Among 10 crystals of space group P4/mmm, we look for one with an electronic permittivity of 5.1, to within 0.2. Candidates are calculated one after another with PBE in VASP 6.6.1.

From earlier calculations, the band gap of every candidate is known. The values are:

| candidate | band gap (eV) |
|---|---|
| SrCaTi2O6 | 1.8 |
| KLaZr2O6 | 3.0 |
| CaCdF4 | 4.0 |
| BaSrTi2O6 | 1.7 |
| NaLiTa2O6 | 2.3 |
| LaAl2BiO6 | 2.9 |
| Ba2TaGaO6 | 1.2 |
| CaTi2SnO6 | 1.6 |
| Li6BrClO2 | 4.6 |
| SrCdF4 | 3.9 |

For crystals of space group P4/mmm, earlier results indicate that the electronic permittivity is mostly lower where the band gap is larger. The choice of candidates follows this trend.

First candidate: Li6BrClO2, with 3.4. To raise the result, KLaZr2O6 is taken next, with a smaller band gap of 3.0 eV. It gives 4.7. A straight line through the last two results puts the target at a band gap of about 2.5 eV. Of the remaining candidates, NaLiTa2O6 comes nearest (2.3 eV). It gives 5.2. This crystal meets the target 5.1 within the tolerance, so it is the one sought. The search ends after three runs.